# Thickness of a film with (0001) faces as a control on the mean nearest-neighbour distance of Ag (hcp)

We ask at which thickness of a film with (0001) faces the mean nearest-neighbour distance of Ag (hcp) reaches 2.8471 Å, within 0.0008 Å, and answer this with EAM calculations in LAMMPS 22 Jul 2025. No settings other than 7, 11.7, 16.4 and 21.1 Å were considered in the runs.

The first run, at 11.7 Å, gives 2.8543 Å. This is too high, and a single run does not show which way to go, so a second run is made at 16.4 Å. It gives 2.8602 Å. Since the value moved in the wrong direction, we turn to 7 Å, on the opposite side, which gives 2.8476 Å. That result is close enough to the target, so no further runs are needed. In total the search took three runs.

The runs discussed so far are gathered below, arranged in the sequence in which they were performed.

```
thickness (Å)  mean nearest-neighbour distance (Å)
11.7                                        2.8543
16.4                                        2.8602
7                                           2.8476
```